### A search among crystals of space group P4/mmm that contain sulfur for a specified maximum zone-centre phonon frequency without LO shift

The aim is to find, among 12 crystals of space group P4/mmm that contain sulfur, a crystal whose maximum zone-centre phonon frequency without LO shift is 196 cm⁻¹ to within 10 cm⁻¹. Candidates are calculated one after another using PBEsol in GPAW.

For all candidates, the mean atomic mass is available in advance, as follows.

```json
[
  {"candidate": "PbSnS2", "mean atomic mass (u)": 97.5},
  {"candidate": "GaCuS2", "mean atomic mass (u)": 49.3},
  {"candidate": "SrMgS2", "mean atomic mass (u)": 44.0},
  {"candidate": "CaHfSO2", "mean atomic mass (u)": 56.5},
  {"candidate": "HgSnS2", "mean atomic mass (u)": 95.9},
  {"candidate": "CdPbSeS", "mean atomic mass (u)": 107.7},
  {"candidate": "CdSnS2", "mean atomic mass (u)": 73.8},
  {"candidate": "ZnPbSeS", "mean atomic mass (u)": 95.9},
  {"candidate": "Sn2TeS", "mean atomic mass (u)": 99.3},
  {"candidate": "TiPbSO2", "mean atomic mass (u)": 63.8},
  {"candidate": "Ge2SeS", "mean atomic mass (u)": 64.1},
  {"candidate": "HgPbS2", "mean atomic mass (u)": 118.0}
]
```

Previous calculations on crystals of space group P4/mmm that contain sulfur show that a lower maximum zone-centre phonon frequency without LO shift is mostly found together with a higher mean atomic mass. The next candidate is chosen with this in mind.

1. The first candidate is Sn2TeS, with a maximum zone-centre phonon frequency without LO shift of 110 cm⁻¹.
2. Being too low, the last result points to a lower mean atomic mass. CdSnS2, with 73.8 u, is calculated next and gives 202 cm⁻¹.

With this result inside the tolerance, the crystal is identified and the search stops.